At which biaxial strain in the (0001) plane does the strain normal to the plane of MgTiO3 (R-3) come to 1.6 %, within a tolerance of 0.1 %? To answer this, a series of PET-OMAD-S calculations was run in UPET. Calculations are available only at -2, -1, +1 and +2 %, so the answer can be given only in terms of these settings.

Starting at +2 %, the first run returns -1.3 %. It is established that a crystal that is stretched in a plane usually gets thinner across it. As the value found up to this point is too low, the search continued at +1 %, where the calculation gave -0.7 %.

The last two runs, joined by a straight line, suggest that the target lies at about -2.8 %. The next run therefore uses -2 %, the nearest setting available, and gives 1.5 %. This falls within the tolerance around the target of 1.6 %, so the search closes after three runs.